Searching among crystals of space group Imm2 that contain arsenic for a chosen estimated Vickers hardness

The search covers 11 crystals of space group Imm2 that contain arsenic. The target is an estimated Vickers hardness of 3.22 GPa with a tolerance of 0.10 GPa, and each candidate is calculated singly with PET-MAD-S 1.6 in UPET.

The starting point is the formation energy of each candidate, taken from earlier calculations. The table lists them.

| candidate | formation energy (eV/atom) |
|---|---|
| Al5As3P2 | −0.66 |
| Al3SbAsP | −0.49 |
| Ga3SbAsP | −0.35 |
| In3Sb2As | −0.27 |
| In3AsP2 | −0.38 |
| Al3As2P | −0.65 |
| GaIn2As3 | −0.39 |
| In3AsPN | −0.15 |
| Al6InAs6P | −0.59 |
| In3SbAsP | −0.30 |
| Ga5As4P | −0.46 |

Earlier results for crystals of space group Imm2 that contain arsenic show that the formation energy and the estimated Vickers hardness mostly move in opposite directions. This trend guides the choice of candidates. In3AsP2 is calculated first. The result is 4.20 GPa. This result is too high. A crystal with a higher formation energy is taken next. This is In3Sb2As, with a formation energy of −0.27 eV/atom, and it gives 3.24 GPa. It meets the target of 3.22 GPa within the tolerance. The search ends after two runs.